At which strain along [1-100] under uniaxial stress does the minimum direct gap of ZnSnO3 (R3c) come to 3.846 eV, within 0.010 eV? Calculations with DD-r2SCANH in VASP are used to answer this. All structures were relaxed with r2SCAN before these calculations. Calculations are available only at the following settings: 0, +1.5, +3 and +4.5 %.

Starting at 0 %, the calculation returns 4.132 eV. The first run used the extreme setting at one end of the available range, and its value was already too high. Only settings on one side of it could therefore bring the value down, and the next run used +1.5 %, which gave 4.052 eV.

A linear estimate based on the last two runs points to about +5.4 %, and the nearest available setting, +4.5 %, yields 3.850 eV. This is within the tolerance, and the search was stopped after three runs.